Using PBEsol in VASP, runs at several settings of biaxial strain in the (001) plane are made until the strain normal to the plane of Ba2NbFeO6 (P4/mmm) lies within 0.300 % of 1.800 %. The setting must be one of -3, -1.5, +1.5 and +3 %, as no other runs are possible.

Starting at +3 %, the result is −3.028 %. Next step: +1.5 %, chosen because the value is too low and a crystal that is stretched in a plane usually gets thinner across it. This run gives −1.452 %. Drawing a straight line through the last two results puts the target at about −1.6 %, so −1.5 % is run next and gives 1.634 %. The search therefore ends here, after three runs, with a result close enough to 1.800 %.